## Finding the biaxial strain in the (001) plane at which BaAsF (Cmcm) reaches a target mean nearest-neighbour distance

I ask at which biaxial strain in the (001) plane the mean nearest-neighbour distance of BaAsF (Cmcm) reaches 2.5706 Å, within 0.0020 Å, and answer this with HSEsol+SOC calculations in the unnamed plane-wave code. The settings available to me were -2, -1, 0, +1 and +2 %, and I have no results in between.

A first calculation at 0 % results in 2.5582 Å. At this point my result was too low. It is known that stretching a crystal usually moves its atoms apart, so the next setting I chose was +1 %, and it yielded 2.5701 Å. The result agrees with 2.5706 Å within the tolerance, which concluded the search. In total I made two runs.